Problem: find the uniaxial strain along x for which the calculated pressure of Zr (hcp) lies within 0.1 GPa of −2.6 GPa. Method: r2SCAN, in the unnamed code. Only the following settings are available for runs: +0.5, +1, +1.5, +2, +2.5 and +3 %.

The run at +0.5 % comes first and gives −0.5 GPa.

The value so far is too high. Since stretching a crystal lowers the pressure in it, the next setting should be +1 %. The run at +1 % gives −0.9 GPa.

A straight line through the last two runs reaches the target at about +3.12 %. The nearest available setting is +3 %, which gives −2.6 GPa.

We have reached the target of −2.6 GPa within the tolerance, which ends the search.